**Using biaxial strain in the (0001) plane to adjust the band gap of Ti2Si3C5 (R3m)**

For Ti2Si3C5 (R3m), the band gap depends on the biaxial strain in the (0001) plane. We look for the setting that gives 1.023 eV, within 0.006 eV, using PBEsol in VASP. Runs can only be made at -2.4, -1.2, 0, +1.2 and +2.4 %.

Our first run is at -1.2 %. It yields 0.885 eV. We are below the target so far. To learn which way to go, we calculate at -2.4 % as well, which gives 0.768 eV. A straight line through the last two runs reaches the target at about +0.2 %. The nearest available setting is 0 %, which gives 0.940 eV.

The last two runs define a straight line. It meets the target at about +1.2 %, so we take the nearest setting, +1.2 %. The result is 1.006 eV. The direction was right and the step too short. A run further on, at +2.4 %, gives 1.022 eV. This meets the target of 1.023 eV within the tolerance. The search took five runs.